**Screening crystals that contain mercury for a set value of band gap**

Which of 11 crystals that contain mercury has a band gap of 0.724 eV, within 0.060 eV? The band gap is calculated with PBE in Quantum ESPRESSO 7.5, one candidate at a time. The crystal structures were relaxed beforehand with PBEsol. Known values of mean atomic mass for the candidates are listed below.

\begin{tabular}{lr}
\hline
candidate & mean atomic mass (u) \\
\hline
Ba2CdHgO4 (P4/mmm) & 81.5 \\
Zn3CdHgTe5 (Cc) & 114.7 \\
HgCdTe2 (I-42d) & 142.1 \\
Zn6CdHgS8 (P3m1) & 60.1 \\
MgHg3Te3Se (P4/mmm) & 136.0 \\
HgSn4S5 (I4/mmm) & 83.6 \\
MgHgSi2O6 (R3) & 37.7 \\
Hg4TeSeS2 (P-4m2) & 134.1 \\
Ba2CdHgS4 (Pmn2\_1) & 89.5 \\
CaHgAsI (Pmm2) & 110.6 \\
Cd4HgS5 (I-4) & 81.1 \\
\hline
\end{tabular}

Among crystals that contain mercury, a higher mean atomic mass has mostly gone with a smaller band gap in earlier results. The choice of candidates follows this. The first candidate is Hg4TeSeS2. Its band gap comes out as 0.000 eV. The result falls short of the target. The next candidate should have a lower mean atomic mass, and CaHgAsI, at 110.6 u, is chosen. It yields 1.190 eV. Joining the last two results by a straight line gives a mean atomic mass of about 119.8 u for the target. Zn3CdHgTe5, whose mean atomic mass is 114.7 u, is the nearest remaining choice and gives 0.701 eV. This crystal is the one sought, and the search ends.